# Finding the shear strain between [1-100] and [11-20] that gives CdPTe3 (R-3) the minimum direct gap I want

The question is at which shear strain between [1-100] and [11-20] the minimum direct gap of CdPTe3 (R-3) reaches 0.38 eV, within 0.01 eV, and rev-vdW-DF2 calculations in VASP are used to find it. The calculations can only be done at 0, +1.8, +3.6 and +5.4 %, not at values in between.

The search begins at 0 %, which gives 0.50 eV.
The first run used the setting at the very end of the range, and its result was too high, so the search continued with the settings on the only side left, beginning with +1.8 %. It gave 0.46 eV.
A straight line through the last two runs reaches the target at about +5.4 %. The nearest available setting is +5.4 %, which gives 0.38 eV.
That meets the target within the tolerance, so we can stop here.